The question here is which of 11 crystals that contain selenium has a density of 6.3 g/cm³, within 0.2 g/cm³. I calculated the density for one candidate at a time with LDA in VASP.

The following table gives the known mean atomic mass for every candidate.

| candidate | mean atomic mass (u) |
|---|---|
| ZrSe3 (P2_1/m) | 82.0 |
| MgSe (Imm2) | 51.6 |
| MgSc2Se4 (spinel) | 61.4 |
| TaSe2 (CdI2 type) | 113.0 |
| Li2Se (antifluorite) | 31.0 |
| Bi2Se3 (R-3m) | 131.0 |
| Sn3Te2Se (P-3m1) | 115.1 |
| TiSeS (P3m1) | 53.0 |
| LaSe (rock salt) | 108.9 |
| GaCuSe2 (P-4m2) | 72.8 |
| Bi2TeSe2 (R-3m) | 140.7 |

In earlier results for crystals that contain selenium, those with a higher mean atomic mass mostly had a higher density. I relied on this when choosing the next candidate. A first calculation for LaSe gave 6.8 g/cm³. This is too high, so I turned to a crystal with a lower mean atomic mass: ZrSe3, whose mean atomic mass is 82.0 u. It gave 6.2 g/cm³. That places the crystal within the tolerance, and the search among the candidates ended there.